**Searching among crystals that contain aluminium for a wanted effective hole mass**

Out of 12 crystals that contain aluminium, we look for a crystal whose effective hole mass comes to 0.48 mₑ, allowing 0.07 mₑ. Its effective hole mass is computed candidate by candidate with LDA in SIESTA 5.4.2. Before these calculations, the crystal structures had been relaxed with a different method, namely PBEsol. The band gap of every candidate is already known from earlier calculations, as the following table shows.

```
candidate   structure  band gap (eV)
SrZrAl2O6      P4/mmm          1.694
SrHfAl2O6      P4/mmm          2.061
TaAlO4           Pbcn          3.148
AlGaInN3           Cm          1.507
Al2Ga2GeO8       C2/m          2.861
Al5GaN6          P31m          3.965
GaAl3N4            Pm          3.719
ScAl2Ga2N5        R3m          2.728
AlSb         wurtzite          0.993
ScZnAlO4          R3m          2.548
Al3GaO6            R3          4.779
Al2SbAs          Ima2          0.488
```

The choice of candidates is guided by what earlier results show for crystals that contain aluminium, namely that those with a larger band gap mostly have a larger effective hole mass.

The first candidate is GaAl3N4, and its effective hole mass comes out as 0.65 mₑ.

Because the last value is too high, the next candidate should have a smaller band gap. Al2Ga2GeO8, at 2.861 eV, is chosen and yields 2.69 mₑ.

With Al2Ga2GeO8, the value moved away from the target rather than toward it. This shows that the band gap is not the only factor, and the search goes on. Being above the target, the result points toward a smaller band gap, so we calculate AlSb (0.993 eV) and find 0.20 mₑ.

A linear estimate from the last two results places the target at a band gap of roughly 1.203 eV. Among those left, AlGaInN3, with 1.507 eV, is nearest, and its result is 0.46 mₑ.

This crystal is therefore the one the search was looking for.